# Tuning the mean nearest-neighbour distance of Sc2Al3In2N7 (R3m) by biaxial strain in the (0001) plane

The aim is the biaxial strain in the (0001) plane that brings the mean nearest-neighbour distance of Sc2Al3In2N7 (R3m) to 2.1379 Å within 0.0020 Å. The calculations use PBEsol in VASP. Calculations are available only at -3, -2, -1 and 0 %.

A first run at 0 % returns 2.1503 Å.

It is known that stretching a crystal usually moves its atoms apart. As the result was too high, the search moved to −1 % and obtained 2.1383 Å. The target of 2.1379 Å is thus met within the tolerance, and the search stops here.